Calculations with PET-OMat-S in UPET, one candidate at a time, look for a maximum zone-centre phonon frequency without LO shift of 148 cm⁻¹ within 8 cm⁻¹ among 12 crystals that contain nickel.

Earlier calculations give the mean nearest-neighbour distance of each candidate:

```
candidate,mean nearest-neighbour distance (Å)
MnInNiSn (F-43m),2.8788
Ni3PdSiGe (P3m1),2.4012
MnCoNi3Pd3 (P-4m2),2.6149
MnFeNi9Pt (P3m1),2.4979
GaInNi4Sn2 (Pmmm),2.6100
NiPtSi (P3m1),2.3492
MgNi2AgGe2 (Pmn2_1),2.5072
LaNiSb (half-Heusler),2.8658
La2NiGeO6 (P4/mmm),2.0537
Ni4CuAgSn2 (R3m),2.5741
Ni3Rh5 (Cmm2),2.5834
BaNiS3 (P6_3/mmc),2.4918
```

Among crystals that contain nickel, those with a larger mean nearest-neighbour distance have mostly had a lower maximum zone-centre phonon frequency without LO shift in earlier results, which guides the search. For La2NiGeO6, the first candidate, maximum zone-centre phonon frequency without LO shift is 689 cm⁻¹. The value is above the target, so the next candidate has a larger mean nearest-neighbour distance. This is MnInNiSn (2.8788 Å), which gives 152 cm⁻¹. This crystal is the one looked for, and the search ends here.